### Effect of share of Na replaced by Li on the mean nearest-neighbour distance of NaGaS2 (I-42d)

We want the share of Na replaced by Li at which NaGaS2 (I-42d) has a mean nearest-neighbour distance of 2.353 Å, to within 0.003 Å. The runs below use PBEsol in VASP. For this question, the choice is limited to 0, 25, 50 and 75 %, since those are the only settings at which runs are possible.

Starting at 25 %, we obtain 2.375 Å. That is too high, and a single run does not tell us which way to move. A second run at 0 % gives 2.399 Å. A linear estimate from the last two runs puts the target near 48 %. We run at 50 %, the closest available setting, and get 2.354 Å. This falls inside the tolerance, so no further runs are needed. In total the search took three runs.